## Crystals that contain hafnium: selection by mean nearest-neighbour distance

The task is to find which of 9 crystals that contain hafnium has a mean nearest-neighbour distance of 2.1429 Å, within 0.0100 Å. Single-candidate runs with SevenNet-l3i5+D3(BJ) in SevenNet 0.13.0 are used.

For all candidates the mean atomic mass is available in advance, as listed below.

```
candidate,mean atomic mass (u)
Hf2TiSiO8 (I-4m2),46.7
ZrHfSn2Se2S6 (P3m1),71.5
HfGeO4 (Cmmm),52.5
Y2HfTiO7 (Imma),46.9
Zr3HfO8 (P-4m2),48.3
Ba2HfTiO6 (Amm2),59.7
Ba2ZrHfO6 (I4/m),64.0
SrHfO3 (I4/mcm),62.8
Sr3HfTiO7 (I4mm),50.1
```

Among crystals that contain hafnium, a higher mean atomic mass mostly goes with a larger mean nearest-neighbour distance, according to earlier results. The choice of the next candidate follows this trend.

Run 1: Ba2ZrHfO6, mean nearest-neighbour distance 2.2647 Å.

Since the result exceeds the target, the search turns to Ba2HfTiO6, whose mean atomic mass is lower, at 59.7 u. Its result is 2.1373 Å.

The search is complete after two runs: Ba2HfTiO6 gives 2.1373 Å.